The aim of this experiment is to find the biaxial strain in the (0001) plane at which GaIn3Te2Se2 (P3m1) has a mean nearest-neighbour distance of 2.6970 Å, with a tolerance of 0.0010 Å. The runs use r2SCAN+D3(BJ) in VASP 6.6.1. We can perform runs at 0, +0.8, +1.6 and +2.4 %, but at no other settings.

A first calculation at 0 % returns 2.6838 Å. So far the result is too low. It is known that stretching a crystal usually moves its atoms apart. The search therefore continues with +1.6 %, and the calculation returns 2.6974 Å. The result lies close enough to the target of 2.6970 Å, and the search stops after two runs.